Goal: the share of Pt replaced by Pd where TiPtGe (half-Heusler)'s density comes to 8.564 g/cm³, within 0.100 g/cm³. Calculations are done with r2SCAN in the unnamed plane-wave code. The choice of setting is limited to 0, 25, 50, 75 and 100 %.

At 25 %, the first run gives 9.298 g/cm³.

The result is too high. To find which way to go, the next run is at 0 %. It gives 9.965 g/cm³.

A straight line through the last two runs reaches the target at about 53 %. The nearest available setting is 50 %. It gives 8.628 g/cm³.

Result: 50 % gives 8.628 g/cm³. This is close enough to 8.564 g/cm³. In total, three runs were made.